# Finding the strain along [111] under uniaxial stress at which Si (diamond) reaches a chosen volume per atom

Using Quantum ESPRESSO and PBE, we look for the strain along [111] under uniaxial stress at which the calculated volume per atom of Si (diamond) equals 20.32 Å³, allowing a deviation of 0.02 Å³. Only -0.8, 0, +0.8 and +1.6 % are available as settings for the runs, and any answer must be chosen from among them.

We begin with a run at 0 %, which gives 20.43 Å³.

Since the value is too high and stretching a crystal usually gives it more volume, there is no need to test settings on the other side. The next run, at -0.8 %, produces 20.33 Å³.

The value 20.33 Å³ at -0.8 % meets the target, so we stop here, having made two runs.